**Finding a crystal with a chosen ionisation energy among films that contain aluminium**

I searched 9 films that contain aluminium for an ionisation energy of 5.32 eV, allowing 0.03 eV either way, calculating one candidate at a time with PBEsol+D3(BJ) in SIESTA 5.4.2. All structures come from an earlier relaxation with PBE, and I used them as they were. From earlier calculations I already have the band gap of every candidate. They are listed here:

| candidate | crystal structure | film | band gap (eV) |
|---|---|---|---|
| AlInCdO4(11-20) | R3m | 8.4 Å | 1.056 |
| AlInAs2(11-20) | R3m | 4.2 Å | 1.805 |
| Al2O3(0001) | R-3c | 4.4 Å | 3.511 |
| Al3GaAs3P(010) | Cm | 6.0 Å | 0.322 |
| AlN(10-10) | wurtzite | 8.1 Å | 2.574 |
| AlInHgO4(11-20) | R3m | 5.0 Å | 1.642 |
| AlAs(110) | zinc blende | 16.2 Å | 0.984 |
| LiAlO2(11-20) | R-3m | 8.5 Å | 3.574 |
| Al3Ga2Sb4As(11-20) | R3m | 4.3 Å | 1.427 |

Among films that contain aluminium, the earlier calculations mostly pair a larger band gap with a higher ionisation energy. I applied this rule only to films that contain aluminium when choosing the next candidate.

I calculated Al2O3(0001) first. The result was 5.74 eV. Since the result was too high, the next candidate needed a smaller band gap. I chose AlN(10-10), with 2.574 eV, and got 5.68 eV. That is too high, so I moved to a crystal with a smaller band gap: AlInAs2(11-20), at 1.805 eV. It gave 5.34 eV. That matches the target of 5.32 eV within the tolerance, which makes this crystal the one sought. The search took three runs.